The goal is to find the pressure that brings the Fermi velocity of K (bcc) to 8.32 ×10⁵ m/s, with a tolerance of 0.03 ×10⁵ m/s. Each run is a PBE+D3(BJ) calculation in Quantum ESPRESSO. Keep in mind that runs exist for 0, 1, 2 and 3 GPa only.

Starting at 3 GPa, we obtain 7.88 ×10⁵ m/s. With 2 GPa, the next run gives 8.13 ×10⁵ m/s. This is the only direction left, because the first run used the last setting at one end of the range and its value was too low. Drawing a straight line through the last two results, we expect the target at about 1.2 GPa. We run at the closest available setting, 1 GPa, and get 8.31 ×10⁵ m/s. We are within the tolerance now, so the search stops here after three runs.